## Search for the pressure that gives VWO5 (I4mm) a target lattice parameter c

The question is at which pressure the lattice parameter c of VWO5 (I4mm) reaches 8.540 Å, within 0.040 Å. Calculations with MACE-MPA-0 in MACE answer it. No runs can be made at settings other than 0, 3, 6 and 12 GPa.

At 0 GPa, the first run gives 8.879 Å. Status: the value is too high. Known relation: pressure usually shortens the lattice parameters. Next setting: 6 GPa. Result: 8.512 Å. The tolerance is met. The search concludes with two runs in total.